Maximum zone-centre phonon frequency without LO shift among crystals that contain magnesium

The question considered here is which of 14 crystals that contain magnesium has a maximum zone-centre phonon frequency without LO shift of 526.12 cm⁻¹, within 30.00 cm⁻¹. The maximum zone-centre phonon frequency without LO shift is calculated for one candidate at a time with PBEsol in SIESTA. The table below gives, for each candidate, the mean nearest-neighbour distance obtained in earlier calculations.

```
candidate              mean nearest-neighbour distance (Å)
LiMgBi (half-Heusler)                                2.937
MgHg2Te3 (P3m1)                                      2.815
MgZnS2 (P-4m2)                                       2.380
MgGeN2 (P3m1)                                        1.892
La2MgHfO6 (R-3)                                      2.122
MgHgSb (half-Heusler)                                2.943
MgAuSb (half-Heusler)                                2.817
Mg2Pb (antifluorite)                                 2.970
Mg3ZnSe4 (Pm-3m)                                     2.722
MgSiAs2 (R-3m)                                       2.612
MgTiO3 (C2/m)                                        1.900
MgZnSeS (P3m1)                                       2.444
MgTl (CsCl type)                                     3.155
MgSnTe2 (P4/mmm)                                     3.071
```

Within crystals that contain magnesium, earlier calculations show that a lower maximum zone-centre phonon frequency without LO shift mostly accompanies a larger mean nearest-neighbour distance. Candidates are chosen with this in mind. Starting with MgAuSb, one obtains a maximum zone-centre phonon frequency without LO shift of 206.04 cm⁻¹. As the result falls short of the target, the next candidate should have a smaller mean nearest-neighbour distance. La2MgHfO6, with 2.122 Å, gives 718.91 cm⁻¹. On a linear estimate from the two most recent results, the target corresponds to a mean nearest-neighbour distance near 2.383 Å. The closest remaining candidate is MgZnS2, at 2.380 Å. Its result is 355.35 cm⁻¹. The search is concluded with a negative result. According to the results so far and the rule applied, the mean nearest-neighbour distance of the sought crystal ought to lie in the interval from 2.122 Å to 2.380 Å. Every untried candidate lies outside it. The closest value recorded is 355.35 cm⁻¹, for MgZnS2.